Which of the 12 films that contain nickel has a maximum atomic spin moment of 1.75 μB, to within 0.09 μB? The maximum atomic spin moment is calculated for one candidate at a time with vdW-DF-cx in SIESTA 5.4.2. Before these calculations, all structures had been relaxed with PBEsol.

Each candidate's density of states near the Fermi level has already been calculated. The values are summarised in the table below.

| candidate | crystal structure | film | DOS within 0.2 eV of the Fermi level (states/eV per atom) |
|---|---|---|---|
| Fe3Ni5Cu2(110) | – | 9 Å, Cu at the surface | 0.76 |
| NiPt(11-20) | WC type | 5.4 Å | 1.90 |
| FeNiB(010) | Ima2 | 5.0 Å | 0.88 |
| Ni5Pd(001) | P2/m | 12.2 Å | 1.77 |
| FeNi(100) | P4/nmm | 3.7 Å | 1.28 |
| Fe3Co2Ni5(110) | – | 9 Å, Co at the surface | 1.03 |
| NiPd3(001) | C2/c | 4.4 Å | 1.69 |
| Ni2Pt(001) | P2/m | 12.5 Å | 1.68 |
| Fe3Ni5Ru2(110) | – | 9 Å, Ru at the surface | 1.49 |
| CoNiRu(11-20) | P3m1 | 3.8 Å | 1.65 |
| Fe5CoNi2(010) | Cmm2 | 5.8 Å | 1.01 |
| NiCu(001) | C2/m | 8.5 Å | 1.24 |

In earlier results for films that contain nickel, crystals whose density of states near the Fermi level is higher mostly have a maximum atomic spin moment that is smaller. This trend steers the search.

1. We begin with Fe3Ni5Ru2(110), which gives 2.55 μB.
2. Too high. The next choice is Ni5Pd(001), whose density of states near the Fermi level of 1.77 states/eV per atom is higher, and it yields 0.74 μB.
3. A linear estimate from the last two results suggests a density of states near the Fermi level of roughly 1.61 states/eV per atom. The nearest remaining candidate is CoNiRu(11-20), at 1.65 states/eV per atom, which yields 1.69 μB.

With this result inside the tolerance, the crystal sought has been found.